A formation energy of -2.3968 eV/atom, to within 0.0900 eV/atom, is sought among 11 crystals of space group I-42m. One candidate at a time is calculated with PBEsol in the unnamed plane-wave code. For each candidate, the volume per atom from earlier calculations is given in the table below.

```
candidate    volume per atom (Å³)
Ga2InCuTe4                  30.64
Al2CuAgTe4                  28.29
LaLuIn2O6                   13.30
Zn2AlAgO4                   12.07
CdCu2SiTe4                  27.27
CdAu2SiTe4                  30.17
Ba6AlGaO10                  16.53
ScGaCu2S4                   19.22
TaNb3Ga4O16                 12.16
CdAg2SiTe4                  30.52
NbCu3S4                     18.14
```

Among crystals of space group I-42m, those with a larger volume per atom have mostly been found to have a higher formation energy as well. The choice is guided accordingly.

Starting with Ga2InCuTe4, the result is -0.0945 eV/atom.

Since the result is too high, a smaller volume per atom is required. The candidate LaLuIn2O6 (13.30 Å³) gives -2.3543 eV/atom.

This crystal is accordingly taken as the one that was looked for, and no further crystals are examined.